# Selecting by mean nearest-neighbour distance among crystals of space group Cmmm that contain oxygen

My question here is which of 10 crystals of space group Cmmm that contain oxygen reaches a mean nearest-neighbour distance of 1.98 Å, with a tolerance of 0.01 Å. I answered it by calculating candidates one after another with PBEsol in VASP. I list here the mean atomic mass of the candidates, a quantity already available for all of them.

| candidate | mean atomic mass (u) |
|---|---|
| BaPt3O6 | 81.9 |
| SrLi2TaNbO7 | 40.6 |
| Si3GeO8 | 23.7 |
| HfSiGe2O8 | 40.0 |
| InPO4 | 35.0 |
| TiGe3O8 | 32.8 |
| BaSr2Ti3O9 | 40.0 |
| HfNb2Pb3O9 | 75.3 |
| Hf2GeSnO8 | 56.4 |
| TiWO4 | 49.3 |

In earlier results for crystals of space group Cmmm that contain oxygen, the mean atomic mass and the mean nearest-neighbour distance have mostly risen together, a higher mean atomic mass going with a larger mean nearest-neighbour distance. I follow this trend in picking the next candidate.

The search starts with Si3GeO8. Its mean nearest-neighbour distance is 1.78 Å. Since the value falls short of the target, the next candidate should have a higher mean atomic mass. I chose TiWO4 (49.3 u) and obtained 1.97 Å. I stop here, since this crystal meets the target of 1.98 Å.